In this protocol the thickness of a film with (100) faces is varied until the electron affinity of HfO2 (P4_2/nmc), calculated with WC in SIESTA, matches 2.18 eV within 0.02 eV. The structures used here were not relaxed in the present calculations but had previously been relaxed with PBE. Only the settings 3.6, 7.2, 10.8 and 14.4 Å are admissible in the runs, which means that the search proceeds over these values alone.

A first calculation at 14.4 Å gives a value of 2.01 eV. With the first run placed at the outermost setting and its result below the target, every remaining candidate lies on one side. The next step is 10.8 Å, and it gives 2.06 eV. Since the previous step was in the right direction but too short, we proceed to 7.2 Å, where the result is 2.17 eV. That is close enough to the target, so the search stops at this point, having taken three runs.

The runs described above are listed in the table below in the order in which they were carried out.

| thickness (Å) | electron affinity (eV) |
|---|---|
| 14.4 | 2.01 |
| 10.8 | 2.06 |
| 7.2 | 2.17 |